This search looks for the pressure that brings the effective electron mass of BaTi2PbO6 (Amm2) to 0.67 mₑ within 0.01 mₑ. All runs use PBEsol+U in SIESTA. All structures come from an earlier relaxation with PBEsol. For now, the runs are limited to the settings 0, 3, 6 and 9 GPa.

Starting at 0 GPa, the calculation gives 0.80 mₑ. Starting from an end setting gave a result that is too high. The search therefore proceeds in the one direction left open, to 3 GPa, where the result is 0.74 mₑ. Next, 6 GPa is chosen as the setting nearest to 6.5 GPa, where a straight line through the last two runs meets the target. It gives 0.70 mₑ. Using a straight line through the two latest results gives about 8.2 GPa, and the run at 9 GPa, the nearest setting, gives 0.67 mₑ. The search is complete after four runs, since the value meets the tolerance.